The aim was to find which of 9 crystals of space group P3m1 that contain nitrogen has a minimum direct gap of 2.62 eV, within 0.10 eV. Candidates were calculated one after another using PBE in SIESTA.

The mean atomic mass of each candidate is already known and is listed below.

```
candidate,mean atomic mass (u)
Y3GaN4,49.1
ScIn3N4,55.7
ScAl3N4,22.7
AlGa2B3N6,23.6
AlB5N6,13.8
GaInN2,53.1
Al5GaN6,24.1
ScInN2,46.9
AlIn3N4,53.4
```

In earlier results for crystals of space group P3m1 that contain nitrogen, crystals whose mean atomic mass is higher mostly have a smaller minimum direct gap. We rely on this trend when selecting candidates. AlB5N6 was calculated first and gave a minimum direct gap of 4.62 eV. Since the value was above the target, we chose a crystal with a higher mean atomic mass. The choice was Al5GaN6, at 24.1 u, which gave 3.44 eV. With the result above the target, we turned to ScInN2, whose mean atomic mass of 46.9 u is higher. It yielded 1.42 eV. After three runs, no candidate met the search criterion. The values obtained, together with the selection rule, place the mean atomic mass of the sought crystal between 24.1 u and 46.9 u. No remaining untested crystal has a mean atomic mass in that range. The nearest value, 3.44 eV, was obtained for Al5GaN6.